Finding the strain along [1-100] under uniaxial stress that gives LaAlS3 (R-3c) the wanted volume per atom

The question is at which strain along [1-100] under uniaxial stress the volume per atom of LaAlS3 (R-3c) reaches 20.568 Å³, within 0.020 Å³. I answered it with r2SCAN calculations in VASP. The settings available to me are -3, -1.5, 0, +1.5 and +3 %, and nothing in between.

At 0 %, the first result is 20.460 Å³.

The current value is too low. The relevant fact here is that stretching a crystal usually gives it more volume. Following it, the next setting is +3 %. That run gives 20.679 Å³.

The linear estimate from the last two runs is about +1.5 %. I used +1.5 %, the closest setting, and got 20.565 Å³.

That is within the tolerance, so the search stops here.